The aim was to find, among 15 crystals of three elements, one whose mean nearest-neighbour distance is 2.140 Å to within 0.030 Å, calculating candidates one after another with r2SCAN in VASP. Below, each candidate is shown with its known mean atomic mass.

| candidate | mean atomic mass (u) |
|---|---|
| Sc3InN4 (P2/c) | 38 |
| GeClF (P4/nmm) | 42 |
| Sr2SO (Pmma) | 56 |
| SnPbO3 (I4/mcm) | 75 |
| B6P5N (Cm) | 19 |
| Nb2GeAs (P6_3/mmc) | 83 |
| Sr2MoO4 (I4/mmm) | 48 |
| SiGePb (Cm) | 103 |
| ZrNbN2 (P-3m1) | 53 |
| Sc3In2N5 (I4/mmm) | 43 |
| K4HgAs2 (R-3m) | 72 |
| MnCdSe2 (Cm) | 81 |
| TiZnN2 (P3m1) | 35 |
| GaSbAs2 (P-4m2) | 85 |
| AlCu3Ag4 (Pmm2) | 81 |

Among crystals of three elements, a higher mean atomic mass has mostly gone with a larger mean nearest-neighbour distance in earlier results, and this guides which candidate to try.

A first calculation for TiZnN2 yields a mean nearest-neighbour distance of 1.984 Å.

This is too low, so we turned to a crystal with a higher mean atomic mass: Sr2MoO4, whose mean atomic mass is 48 u, gives 2.135 Å.

That is close enough to the target, 2.140 Å, and the search ends with this crystal after two runs.